**Finding the strain along [111] under uniaxial stress that gives Ge (diamond) a target volume per atom**

At which strain along [111] under uniaxial stress does the volume per atom of Ge (diamond) reach 23.174 Å³, within 0.030 Å³? We answer this with r2SCAN calculations in the unnamed plane-wave code. The available settings are 0, +1, +2 and +3 %, and no others can be used for a run.

We start at +1 % and obtain 22.993 Å³.

The current value is too low, and since stretching a crystal usually gives it more volume, we choose +2 % for the next run. It yields 23.163 Å³.

With this, we are within the tolerance of the target, and no further runs are needed.